# Finding the biaxial strain in the (0001) plane that gives W4Se5S3 (P3m1) a desired band gap

For W4Se5S3 (P3m1), we searched for the biaxial strain in the (0001) plane that brings the band gap to 0.732 eV, allowing a deviation of 0.005 eV, using PBE+D3(BJ) as implemented in GPAW 26.7.0. Runs are available at -2, -1, 0, +1 and +2 % and at no other settings.

A first run at +1 % returns 0.685 eV. The value lies below the target. With only one point we cannot tell the direction, so we tried 0 % next and obtained 0.700 eV. Following a straight line through the two most recent runs, we expect the target around -2.1 %. At -2 %, the nearest available setting, we obtain 0.741 eV. Since the target falls between the values obtained at -2 % and 0 %, the next run was placed at -1 %, which yields 0.717 eV. None of the settings gives a result within the tolerance. The target, 0.732 eV, falls between the results for -2 % and -1 %, which sit next to each other in the list. Of these, -2 % comes closer, with 0.741 eV, while a straight-line estimate between the two gives about -1.6 %.

The table below lists all of the runs described above, in the order in which they were carried out.

```
strain (%)	band gap (eV)
1	0.685
0	0.700
-2	0.741
-1	0.717
```